The task is to find, among 14 crystals of space group Amm2, a crystal with a mean nearest-neighbour distance of 2.1589 Å to within 0.0300 Å. Each candidate is calculated in turn with SevenNet-0 in SevenNet.

The mean atomic mass is already known for every candidate and is listed in the table below.

```
candidate      mean atomic mass (u)
Sc2SiGe                        47.7
La2SiGe                        94.6
SrCa3Zn2N4                     39.5
Be3CdO4                        25.4
Al2GaBSb3N                     64.2
Zr2TiSn3O9                     48.7
Fe3Co7                         58.0
KScNb2O6                       36.6
Y2SiGe                         69.6
BaSrZr2O6                      50.3
CdGeAs2                        83.7
Fe2CoNi3B6                     34.3
NbGeO3                         42.7
BaCaTi4Pb2O12                  48.8
```

The choice of candidates was guided by earlier results for crystals of space group Amm2, in which a higher mean atomic mass mostly came with a larger mean nearest-neighbour distance. Starting with BaCaTi4Pb2O12, the calculated mean nearest-neighbour distance is 1.9930 Å. This is too low, so a crystal with a higher mean atomic mass comes next: Fe3Co7, whose mean atomic mass is 58.0 u. It gives 2.4377 Å. Following a linear estimate of about 52.2 u for the mean atomic mass, we choose BaSrZr2O6, the closest remaining candidate at 50.3 u, and obtain 2.2399 Å. After three runs, no untried candidate remains with a mean atomic mass between 48.8 u and 50.3 u, which is the interval where the results and the guiding rule place the wanted crystal. Of the crystals computed, BaSrZr2O6 came closest, with 2.2399 Å.